For Zr3HfO8 (P-4m2), the question is which biaxial strain in the (001) plane gives a density of 6.74 g/cm³ within 0.01 g/cm³. Each run is a MACE-MPA-0 calculation in MACE. Calculations are available only at 0, +0.75, +1.5 and +2.25 %.

The first run, at 0 %, gives 6.89 g/cm³. The value so far is too high. Since stretching a crystal usually lowers its density, the next run uses +1.5 %, which gives 6.73 g/cm³.

This value is close enough to 6.74 g/cm³, so no further runs are needed. Total: two runs. The runs, interpolated, place exactly 6.74 g/cm³ near +1.406 %.